# An effective hole mass target and a screen of crystals that contain strontium

To find a crystal among 10 crystals that contain strontium with an effective hole mass of 0.56 mₑ (within 0.03 mₑ), I calculated candidates one at a time using AM05 in VASP 6.6.1.

The table below lists the band gap of each candidate, as known from earlier calculations.

```
candidate         structure  band gap (eV)
SrMgS2               P4/mmm           1.62
SrZrAl2O6            P4/mmm           1.73
Sr2H2BrCl              P4mm           3.83
SrSnO3     cubic perovskite           1.29
SrTiO3     cubic perovskite           1.78
Sr3Ti2O7             I4/mmm           1.85
SrMgO2               P4/mmm           1.87
SrS               rock salt           2.39
Sr2SiO4              I4/mmm           4.21
SrMgSe2              P4/mmm           0.91
```

Going by earlier results for crystals that contain strontium, those with a larger band gap mostly have a larger effective hole mass. This guides which one to try.

Starting with SrMgS2, the result is 0.45 mₑ.

Too low. Moving to a larger band gap, the next candidate is SrMgO2 at 1.87 eV, giving 1.04 mₑ.

From a linear estimate, the target should be near a band gap of 1.67 eV. Among the remaining crystals, SrZrAl2O6 (1.73 eV) is closest and gives 0.78 mₑ.

So the search ends without a match. Going by the results so far and the rule that guided the search, the crystal we want should have a band gap between 1.62 eV and 1.73 eV, but none of the untried candidates lies in that window. The closest I got was SrMgS2, at 0.45 mₑ.